**Adjusting biaxial strain in the (001) plane to reach a chosen volume per atom in Sr2RuSnO6 (I4/m)**

Calculations with MACE-MPA-0 in MACE 0.3.16 were used to find the biaxial strain in the (001) plane that brought the volume per atom of Sr2RuSnO6 (I4/m) to 13.170 Å³, within 0.020 Å³. We could run the calculations at -1.6, -0.8, 0, +0.8 and +1.6 %, and at no other settings.

Run 1 was made at 0 % and gave 13.238 Å³.

Since the value was too high and stretching a crystal usually gives it more volume, the setting was moved to -1.6 %. That run gave 12.995 Å³.

The last two results, joined by a straight line, put the target near -0.45 %. The next run was at -0.8 %, the closest available, and gave 13.116 Å³.

The search ended without a match. The target, 13.170 Å³, lay between the results for -0.8 % and 0 %, two neighbouring settings, yet both missed it by more than the tolerance. -0.8 % came closest at 13.116 Å³. Linear interpolation put the target at roughly -0.45 %.

Each run described above is listed here in the order it was done.

```
strain (%)  volume per atom (Å³)
0                         13.238
-1.6                      12.995
-0.8                      13.116
```